The aim is to find the biaxial strain in the (0001) plane that gives GaAlN2 (P3m1) a mean nearest-neighbour distance of 1.9111 Å, within 0.0020 Å. This is worked out with a series of calculations using PBEsol in VASP. Runs are possible at -3, -1.5, 0, +1.5 and +3 %, and at no other settings.

At −3 %, the first calculation comes out at 1.8830 Å. Physics gives a clear hint here, since stretching a crystal usually moves its atoms apart. As the value so far is too low, the next step is −1.5 %, which yields 1.8979 Å. A straight line through the last two runs reaches the target at about −0.2 %. The nearest available setting is 0 %, which gives 1.9104 Å. With this result inside the tolerance, the search is complete after three runs.